On the biaxial strain in the (0001) plane at which KLaS2 (R-3m) attains a set maximum zone-centre phonon frequency without LO shift

Sought: the biaxial strain in the (0001) plane at which the maximum zone-centre phonon frequency without LO shift of KLaS2 (R-3m) reaches 232.5 cm⁻¹, within 0.9 cm⁻¹. This is answered by calculations with PBEsol in VASP. Runs can be performed at the following settings only: 0, +1.5, +3 and +4.5 %.

A first run at 0 % gives 238.7 cm⁻¹.

The result from the first run, made at one end of the settings, is too high. The search is thus confined to one side, and +1.5 % follows. The value obtained is 231.9 cm⁻¹. The target is reached within the tolerance, and the search is stopped.